# The mean nearest-neighbour distance of Mo2N (I4_1/amd) as a function of the biaxial strain in the (110) plane

We seek the biaxial strain in the (110) plane at which Mo2N (I4_1/amd) attains a mean nearest-neighbour distance of 2.1038 Å, within 0.0020 Å, using PBE calculations in Quantum ESPRESSO. Calculations are, however, available only at -1, 0, +1 and +2 %, so the answer must be drawn from these settings alone.

At 0 %, the calculation yields 2.0924 Å. It is known that stretching a crystal usually moves its atoms apart. As the result obtained so far is too low, the search moves accordingly to +1 %, where the value is 2.1027 Å. This falls within the tolerance, and the search concludes after two runs.